The question is at which thickness of a film with (11-20) faces the density of states near the Fermi level of Ti (P6/mmm) reaches 1.8 states/eV per atom, within 0.1 states/eV per atom. Calculations with PBE in SIESTA answer it. The crystal structures had been relaxed beforehand with PBEsol. Runs could be performed at 4.5, 6.8, 9 and 11.3 Å and at no other settings.

At 9 Å, the first run yields 1.5 states/eV per atom. Since the value is too low and one run leaves the direction open, the next run is at 11.3 Å, giving 1.4 states/eV per atom. Since the last step went the wrong way, the search turns to 6.8 Å, which gives 1.8 states/eV per atom. This is close enough to the target, and three runs suffice.